The aim is to find, among 10 crystals of space group P3m1, one with a density of states near the Fermi level of 0.53 states/eV per atom, within a tolerance of 0.02 states/eV per atom. The calculations use SCAN in GPAW and are done one candidate at a time. The structures used here are not relaxed with the same method. They were relaxed earlier with rev-vdW-DF2. Each candidate's mean atomic mass is known in advance and appears in the table below.

| candidate | mean atomic mass (u) |
|---|---|
| AuSn2SbTe5 | 132.68 |
| Si3Ge2Sn2C3 | 50.30 |
| Al2CuGeSe5 | 65.00 |
| Si3Ge2PbC2 | 57.59 |
| Ge2SnPbTe5 | 123.24 |
| SnTeSe | 108.43 |
| Ge2Sn2Pb3C3 | 104.03 |
| AuPb2SbTe5 | 152.35 |
| Si3Ge2SnC2 | 46.53 |
| HfMoTe2S2 | 98.96 |

Among crystals of space group P3m1, a higher mean atomic mass has mostly gone with a higher density of states near the Fermi level in earlier results. We use this to pick the next candidate. Starting with AuPb2SbTe5, we obtain 0.65 states/eV per atom. The result lies above the target, so the search moves to a lower mean atomic mass. AuSn2SbTe5, at 132.68 u, gives 0.56 states/eV per atom. From a linear estimate based on the last two results, the target should lie at a mean atomic mass of roughly 126.12 u. We take Ge2SnPbTe5, whose mean atomic mass of 123.24 u is nearest, and get 0.46 states/eV per atom. No candidate was found. Going by the results collected and the rule used to choose candidates, a crystal that meets the target would have a mean atomic mass between 123.24 u and 132.68 u. None of the candidates still untried falls there. The best result, 0.56 states/eV per atom, belongs to AuSn2SbTe5.